Target bulk modulus in crystals of space group Amm2 that contain aluminium: candidate search

Which of 14 crystals of space group Amm2 that contain aluminium has a bulk modulus of 121.8 GPa, within 7.0 GPa? The bulk modulus is calculated with PET-OMAD-S in UPET 0.3.1 for one candidate at a time. Earlier calculations give the following values of volume per atom for the candidates.

```json
[
  {"candidate": "Al2In2SbP3", "volume per atom (Å³)": 24.8},
  {"candidate": "TiTaAl4", "volume per atom (Å³)": 15.6},
  {"candidate": "Al4BiP3", "volume per atom (Å³)": 22.8},
  {"candidate": "Sc6AlGa3N10", "volume per atom (Å³)": 10.5},
  {"candidate": "Ca2AlSb", "volume per atom (Å³)": 27.7},
  {"candidate": "Al2Ga2Sb3P", "volume per atom (Å³)": 26.5},
  {"candidate": "Sc3Ta3AlGaN2", "volume per atom (Å³)": 15.2},
  {"candidate": "Al4AsP3", "volume per atom (Å³)": 21.0},
  {"candidate": "Al2In2Sb3As", "volume per atom (Å³)": 30.0},
  {"candidate": "ZnAl4Ag2Pd", "volume per atom (Å³)": 15.6},
  {"candidate": "Zn3AlPt3Sn", "volume per atom (Å³)": 15.2},
  {"candidate": "Sc6Al3GaN10", "volume per atom (Å³)": 10.3},
  {"candidate": "AlIn3Sb3As", "volume per atom (Å³)": 31.5},
  {"candidate": "Al4As3P", "volume per atom (Å³)": 22.2}
]
```

The choice relies on earlier results for crystals of space group Amm2 that contain aluminium: where the volume per atom is larger, the bulk modulus is mostly lower.

Starting with Zn3AlPt3Sn, the calculation gives 142.1 GPa. A candidate with a larger volume per atom should bring the value down. The next one is TiTaAl4, whose volume per atom is 15.6 Å³, and it gives 122.0 GPa. This crystal is the one sought. Search complete.